We determine the pressure at which the lattice parameter b of WP2 (C2/m) reaches 3.1715 Å to within 0.0020 Å, using r2SCAN calculations in VASP 6.6.1. No settings other than 0, 1.5, 3, 4.5 and 6 GPa were included in the calculations.

The first calculation, at 4.5 GPa, gives 3.1602 Å. The result to date is too low. It is established that pressure usually shortens the lattice parameters, so the search continues with 3 GPa, for which a value of 3.1704 Å is obtained. As this matches 3.1715 Å within the tolerance, the procedure is complete after two runs.